Among 10 crystals of space group R32, which one has a mean nearest-neighbour distance of 2.704 Å, to within 0.030 Å? Candidates are calculated one after the other with PBE in the unnamed code. The following table lists the candidates and their known mean atomic mass.

| candidate | mean atomic mass (u) |
|---|---|
| Sr3EuSi8 | 53.29 |
| TaNb2N3 | 68.13 |
| YAlO3 | 32.78 |
| In5Sn | 115.47 |
| SrGeSe3 | 79.43 |
| ScBiO3 | 60.39 |
| Zn5Sn | 74.27 |
| LuAlO3 | 49.99 |
| TiAl2BiO6 | 40.68 |
| GaIn3O6 | 51.02 |

The selection of candidates is guided by earlier results for crystals of space group R32, in which a higher mean atomic mass mostly goes with a larger mean nearest-neighbour distance.

1. For YAlO3, the first crystal considered, the calculation gives 2.025 Å.
2. Since the result falls short of the target, the next candidate should have a higher mean atomic mass. TaNb2N3, at 68.13 u, is selected and yields 2.231 Å.
3. Being below the target, this result points to a crystal with a higher mean atomic mass. Zn5Sn, whose mean atomic mass is 74.27 u, gives 2.675 Å.

The value agrees with the target of 2.704 Å within the tolerance, so this crystal is the one being looked for.